Finding the biaxial strain in the (001) plane that gives Al2Ga3InN6 (Cm) a chosen mean nearest-neighbour distance

The task: find the biaxial strain in the (001) plane at which Al2Ga3InN6 (Cm) has a mean nearest-neighbour distance of 1.890 Å, give or take 0.002 Å. Calculations with LDA, run in VASP 6.6.1, will answer it. You cannot pick any value you like here. Runs are possible at -3, -1.5, 0, +1.5 and +3 %, and at no other settings.

Starting at 0 %, the result is 1.915 Å. So far the value is too high. Since stretching a crystal usually moves its atoms apart, the next setting should lie on the side this points to, so we try -1.5 %. It gives 1.903 Å.

Next, we draw a straight line through the last two points. It meets the target near -3.1 %, so we run at -3 %, the closest setting, and get 1.891 Å. Here the result matches the target of 1.890 Å within the tolerance, and the search ends.